Problem: find one of 12 crystals of four elements with a Young's modulus of 43 GPa, allowing 8 GPa. Calculations use PBEsol in VASP, one candidate at a time. For each candidate, the volume per atom from earlier calculations is:

\begin{tabular}{lr}
\hline
candidate & volume per atom (Å³) \\
\hline
Cs2CuAuO2 (C2/m) & 27.43 \\
Al4SbAs2P (Cm) & 23.74 \\
In3AuSb2Te2 (P-4m2) & 33.67 \\
CdSnPbSe3 (P3m1) & 25.68 \\
Nb2WCN2 (P-6m2) & 10.62 \\
ScGaAg2S4 (I-42m) & 22.04 \\
LuYSi2O7 (C2) & 12.62 \\
Ga2TeSeS (Cc) & 26.57 \\
Nb4FeRu3Sb4 (P-43m) & 18.61 \\
KLuSn2O6 (P4/mmm) & 12.89 \\
AlGaIn4P6 (P3m1) & 23.62 \\
In2BAs2P (I-4m2) & 21.87 \\
\hline
\end{tabular}

In earlier results for crystals of four elements, crystals with a larger volume per atom mostly have a lower Young's modulus. This rule, which applies to crystals of four elements, directs the search.

1. We begin with AlGaIn4P6 and obtain 91 GPa.
2. This result is too high. A crystal with a larger volume per atom is tried next. That is Ga2TeSeS, with a volume per atom of 26.57 Å³. It gives 44 GPa.

This is the required crystal. The search took two runs.